**A hunt through films that contain phosphorus for a target electron affinity**

Among 10 films that contain phosphorus, we calculate the electron affinity of one candidate at a time with PBEsol in Quantum ESPRESSO, looking for one within 0.1 eV of 5.2 eV. Earlier calculations already give the band gap of each candidate, as listed below.

| candidate | crystal structure | film | band gap (eV) |
|---|---|---|---|
| Mg3P2(111) | Pn-3m | 13.8 Å | 1.24 |
| Al2GaAsP2(11-20) | P3m1 | 5.9 Å | 0.33 |
| In5As2P3(110) | – | 10 Å, As at the surface | 0.86 |
| Al3Ga2As2P3(010) | Cm | 5.9 Å | 0.30 |
| InP(110) | zinc blende | 18.7 Å | 0.90 |
| Al3Sb2P(100) | Cmc2_1 | 12.5 Å | 1.16 |
| Ga2AsP(100) | Pmn2_1 | 7.9 Å | 1.01 |
| BPC2(110) | P222_1 | 14.3 Å | 0.40 |
| In5SbP4(100) | I-4m2 | 4.3 Å | 1.05 |
| Al3In2AsP4(11-20) | R3m | 6.0 Å | 0.54 |

For films that contain phosphorus, earlier results show that band gap and electron affinity tend to move in opposite directions: a larger band gap mostly means a smaller electron affinity. We use this to pick the next candidate.

The search begins with In5As2P3(110), giving 4.1 eV. Since the value falls short, we look for a smaller band gap and choose Al3Ga2As2P3(010), with 0.30 eV. Its result is 5.1 eV. So this is the crystal we set out to find, and it took two runs to get there.